**Finding the biaxial strain in the (001) plane that gives CsRbSiI5Br (Imm2) a chosen minimum direct gap**

For CsRbSiI5Br (Imm2), we search for the biaxial strain in the (001) plane that gives a minimum direct gap of 0.54 eV, within 0.01 eV, using r2SCAN as implemented in GPAW. We compute this quantity only at 0, +0.8, +1.6 and +2.4 %.

The first run, at +2.4 %, gives 0.66 eV.
The search starts at one end of the range, where the value turns out too high. The remaining settings all lie on one side, and the run with +0.8 % returns 0.60 eV.
This moves toward the target without reaching it. A further step to 0 % gives 0.54 eV.
With this value inside the tolerance around the target of 0.54 eV, the search concludes.

The following table collects every run in the order we carried it out.

```
strain (%)  minimum direct gap (eV)
2.4                            0.66
0.8                            0.60
0                              0.54
```